# Search over biaxial strain in the (001) plane for a chosen volume per atom of La3Sc2N5 (C2/m)

We want the biaxial strain in the (001) plane at which La3Sc2N5 (C2/m) has a volume per atom of 15.40 Å³, to within 0.02 Å³. To find it we run PBEsol in VASP 6.6.1 at several settings. Only 0, +0.5, +1 and +1.5 % are available as settings for a run.

Our first setting is 0 %. It gives 15.29 Å³. The current result is too low. It helps to recall that stretching a crystal usually gives it more volume. Following that, we moved to +1 %, with a result of 15.50 Å³. The linear estimate from the two latest results is about +0.52 %. At +0.5 %, the nearest available setting, the result is 15.39 Å³. That meets the target of 15.40 Å³ within the tolerance, so no further runs are needed.

The table below collects every run mentioned so far, kept in the order it was carried out.

```
strain (%),volume per atom (Å³)
0,15.29
1,15.50
0.5,15.39
```